The pressure that gives SrFePbBiO6 (F-43m) a chosen volume per atom

For SrFePbBiO6 (F-43m), the volume per atom depends on pressure. The aim is a value of 13.470 Å³, within 0.040 Å³. The calculations are done with CHGNet 0.3.0 in the chgnet package. The settings at which a calculation may be performed are restricted to 0, 3, 6 and 9 GPa.

Start at 0 GPa. The result is 13.986 Å³. So far the result was too high. It is known that pressure lowers the volume per atom. That pointed to 3 GPa as the next setting. The run gave 13.705 Å³. A straight line through the last two runs reaches the target at about 5.5 GPa. The nearest available setting is 6 GPa. It gives 13.462 Å³. The target is met within the tolerance. That ends the search after three runs.